This search covers 12 crystals that contain aluminium and looks for an effective electron mass of 0.293 mₑ within 0.050 mₑ, using vdW-DF-C09 as implemented in SIESTA for one candidate after another. The atomic positions and cell shapes used here were obtained earlier with r2SCAN.

Earlier calculations give the band gap for each candidate, as listed below.

```
candidate,band gap (eV)
Al5GaIn2As8 (Imm2),0.795
CaZrAl2O6 (R32),3.657
Y2ScAl2InN6 (C2/m),0.980
Al8Sb3As2P3 (Pm),0.636
Al7InSb3As2P3 (Pm),0.507
BaZrAl2O6 (R32),3.006
Al3InAs4 (Amm2),1.252
Y2Sc2AlInN6 (Cm),0.766
Y2Al3InN6 (C2/m),1.347
ZrAl2PbO6 (R32),2.080
SrZrAl2O6 (R32),3.451
Al3Ga3In2As8 (C2),0.538
```

Earlier results for crystals that contain aluminium show that those with a larger band gap mostly have a larger effective electron mass. We use this to guide the choice among the candidates.

We start with SrZrAl2O6, which gives 1.416 mₑ. Too high. The next candidate is Y2ScAl2InN6, with a smaller band gap of 0.980 eV, and it gives 0.435 mₑ. From the two latest results, a straight line gives a band gap of roughly 0.622 eV. Among those left, Al8Sb3As2P3 is nearest with 0.636 eV, and its result is 0.293 mₑ. Al8Sb3As2P3 gives 0.293 mₑ, within tolerance. We needed three runs to find it.